# Selection from gallium vacancies by defect formation energy

Which of 8 gallium vacancies has a defect formation energy of 2.4 eV within 0.2 eV? To answer this, the defect formation energy was calculated candidate by candidate using r2SCAN+D3(BJ) in the unnamed plane-wave code. For each candidate, the outward shift of the neighbours is available from earlier calculations and is given in the following table.

\begin{tabular}{lrrr}
\hline
candidate & crystal structure & defect & mean outward shift of neighbours (Å) \\
\hline
CaGa2O4 & spinel & Ga vacancy, cell of 27 atoms & 0.224 \\
Ga6As3P2N & Cm & Ga vacancy (site 2 of 6), cell of 35 atoms & 0.347 \\
Ti3Ga & P6\_3/mmc & Ga vacancy, cell of 23 atoms & 0.017 \\
GaIn3Te2Se2 & P3m1 & Ga vacancy, cell of 31 atoms & -0.551 \\
Ga8Se5S3 & P3m1 & Ga vacancy (site 1 of 8), cell of 47 atoms & 0.015 \\
GaP & zinc blende & Ga vacancy, cell of 31 atoms & -0.097 \\
GaIn3Se3S & P3m1 & Ga vacancy, cell of 31 atoms & -0.525 \\
Al2GaInN4 & I-4 & Ga vacancy, cell of 39 atoms & 0.261 \\
\hline
\end{tabular}

Among gallium vacancies, a larger outward shift of the neighbours has mostly gone with a higher defect formation energy in earlier results, and the selection was made accordingly. The calculation for the Ga vacancy in Al2GaInN4, taken first, yields 7.5 eV. The value lies above the target. The Ga vacancy in GaIn3Se3S, whose outward shift of the neighbours is smaller at -0.525 Å, was calculated next and gives 2.6 eV. With this result within the tolerance, the search is complete. It required two runs.